The effective electron mass of crystals of space group Immm and the search for a target value

Goal: an effective electron mass of 0.233 mₑ ± 0.010 mₑ among 9 crystals of space group Immm. Candidates are calculated one by one (PBE, GPAW). Each structure was first relaxed with PBEsol.

Band gap for each candidate, from earlier calculations:

```
candidate  band gap (eV)
Hf3SnO8              2.6
SiGe3O8              2.3
Hf2GeSnO8            2.1
Ag5Br2Cl3            0.8
Na5Br2Cl3            4.4
Si3SnO8              3.3
Si2GeSnO8            2.5
SiGeSn2O8            1.5
TiSi3O8              1.8
```

The choice is guided by earlier results for crystals of space group Immm: a larger band gap mostly means a larger effective electron mass. For Hf3SnO8, tried first, the effective electron mass comes out at 0.494 mₑ. Above the target, so a smaller band gap is needed: TiSi3O8, at 1.8 eV, gives 1.513 mₑ. TiSi3O8 contradicts the rule of thumb, moving away from the target. The band gap is not all that counts, and the search goes on. To come down, the search turns to a smaller band gap: Ag5Br2Cl3 (band gap 0.8 eV) yields 0.232 mₑ. This is the crystal sought. The search took three runs.